This entry documents a search among 13 cadmium-doped crystals that contain oxygen for a change in volume per atom of 1.12 % (tolerance 0.10 %), evaluating candidates individually with SevenNet-l3i5 in SevenNet 0.13.0.

Each candidate's distance to the site's neighbours has already been calculated. The values are given in the table below.

| candidate | crystal structure | defect | mean distance to neighbours (Å) |
|---|---|---|---|
| AlGa2InO6 | R3 | Cd-doped, cell of 40 atoms | 2.3015 |
| Cu4O3 | I4_1/amd | Cd-doped, cell of 28 atoms | 2.2479 |
| YBi2ClO4 | P4/mmm | Cd-doped, cell of 32 atoms | 2.2623 |
| AlGaIn2O6 | P-6m2 | Cd-doped, cell of 30 atoms | 2.3228 |
| AlGaO3 | Cm | Cd-doped, cell of 30 atoms | 2.1018 |
| ZnAl2O4 | spinel | Cd-doped, cell of 56 atoms | 2.2298 |
| ScInSi2O7 | C2 | Cd-doped, cell of 44 atoms | 2.3554 |
| ZnAg2SiO4 | Pc | Cd-doped, cell of 32 atoms | 2.1914 |
| GaNO4 | I-4 | Cd-doped, cell of 24 atoms | 2.2018 |
| InGaZnO4 | R3m | Cd-doped, cell of 28 atoms | 2.1865 |
| SiO2 | rutile | Cd-doped, cell of 48 atoms | 2.0932 |
| MgZnGe2O6 | R3 | Cd-doped, cell of 40 atoms | 2.2764 |
| NaScO2 | R-3m | Cd-doped, +4.5% biaxial strain in the (0001) plane, cell of 28 atoms | 2.5701 |

The choice of candidate is guided by earlier results for cadmium-doped crystals that contain oxygen: where the distance to the site's neighbours is larger, the change in volume per atom is mostly smaller.

Cd-doped SiO2 is taken first. Its change in volume per atom comes out as 4.86 %.

To bring the result down, a crystal with a larger distance to the site's neighbours is chosen, namely Cd-doped ScInSi2O7 at 2.3554 Å, and it yields 0.97 %.

On a straight line through the last two points, the target corresponds to a distance to the site's neighbours of approximately 2.3453 Å. The nearest remaining crystal, Cd-doped AlGaIn2O6 (2.3228 Å), gives 1.15 %.

This value lies within the tolerance, which identifies the crystal sought. The search stops after three runs.